This search asks which biaxial strain in the (0001) plane gives Y (hcp) a density of 4.42 g/cm³, with a tolerance of 0.01 g/cm³. The answer comes from a series of calculations with r2SCAN in GPAW 26.7.0. Only -2, -1, 0, +1 and +2 % are available as settings for the runs, and any answer must be chosen from among them.

A first run at +2 % gives us 4.29 g/cm³. Because the current value is too low, we need to push it the other way. Here a basic physical fact helps: stretching a crystal usually lowers its density. Following it, we choose 0 % and obtain 4.42 g/cm³. The run at 0 % gives 4.42 g/cm³, which meets the target, and the search ends here after two runs.